At which biaxial strain in the (0001) plane does the density of MnSbS3 (R-3) come to 4.41 g/cm³, within 0.01 g/cm³? Calculations with rVV10 in the unnamed code answer this. The settings that can be run are -2.4, -1.6, -0.8 and 0 %, and nothing in between.

At -0.8 %, the first run gives 4.32 g/cm³.

So far the result is too low, and it is known that stretching a crystal usually lowers its density. The search therefore continues with -2.4 % and obtains 4.40 g/cm³. That is close enough to 4.41 g/cm³ to lie within the tolerance, so the search stops after two runs.